The aim was a volume per atom of 13.930 Å³ for SrNb2PbO6 (P4/mmm), within 0.030 Å³, by adjusting the biaxial strain in the (001) plane. All runs were optB88-vdW calculations in SIESTA. The calculations can only be run at 0, +1, +2 and +3 %.

At 0 %, the starting point, the result was 13.552 Å³. Because stretching a crystal usually gives it more volume, a value that is too low tells you which side of the range to search. I therefore went to +1 % and got 13.731 Å³.

Drawing a straight line through the last two results gives about +2.1 % for the target. The closest setting I could use was +2 %, and there the result was 13.926 Å³. That falls within the tolerance, so no further runs were needed.